Calculations with HSE06@PBE in GPAW are made, one candidate after another, to find which of 9 crystals that contain lead reaches a minimum direct gap of 3.7 eV within 0.1 eV. Structural relaxation preceded these calculations and was carried out with PBEsol.

The mean atomic mass is already known for each candidate and is listed below:

```
candidate            mean atomic mass (u)
HfPbO3 (Pnma)                          87
Nb2Sn2Pb4O13 (Imm2)                    70
Cs2Pb2I3Cl3 (P-4m2)                   117
CaHfSnPbO6 (F-43m)                     64
CsNaPb2Br6 (P4/mmm)                   105
ZrSnPb2O6 (Pmm2)                       72
HfAl2PbO6 (P4/mmm)                     54
GePbB2O6 (R-3)                         40
PbZrO3 (Amm2)                          69
```

The selection is guided by a trend found earlier for crystals that contain lead: those with a higher mean atomic mass tend to have a smaller minimum direct gap.

The search begins with Cs2Pb2I3Cl3. Its minimum direct gap is calculated to be 2.0 eV. The value lies below the target. The search therefore turns to HfPbO3, whose mean atomic mass of 87 u is lower, and obtains 3.7 eV. This value agrees with the target of 3.7 eV within the tolerance, so this crystal is the one sought.